Searching crystals of three elements for a given transverse speed of sound

Here the goal is a transverse speed of sound of 2.26 km/s, to within 0.10 km/s, among 13 crystals of three elements. I did the calculations one by one with PET-OMat-S in UPET 0.3.1. For each candidate, the mean nearest-neighbour distance is known from earlier calculations and is shown below.

| candidate | structure | mean nearest-neighbour distance (Å) |
|---|---|---|
| ThPt2Ge2 | P4/nmm | 2.661 |
| Mn2Pd5Pt | P4/mmm | 2.770 |
| TaVC2 | R-3m | 2.152 |
| MnFe2Ni3 | C2/m | 2.493 |
| ErScC4 | Pmmm | 1.884 |
| Al2Se2S | Imm2 | 2.299 |
| Ta5AlC6 | P-3m1 | 2.220 |
| Mn2CdSi | P4/mmm | 2.537 |
| Sc4AlRu3 | Im-3m | 2.813 |
| MgIn3Pt2 | R3m | 2.759 |
| Li8NbO6 | R-3 | 1.940 |
| RuMoSi | P-62m | 2.456 |
| TaW2Si6 | C2/m | 2.640 |

Among crystals of three elements, a larger mean nearest-neighbour distance has mostly gone with a lower transverse speed of sound in earlier results. I relied on that when picking candidates.

The first run, on ErScC4, gives 3.56 km/s.

This is too high, so a crystal with a larger mean nearest-neighbour distance is next: Al2Se2S, with 2.299 Å. It gives 2.30 km/s.

This is the one, and the search ends here.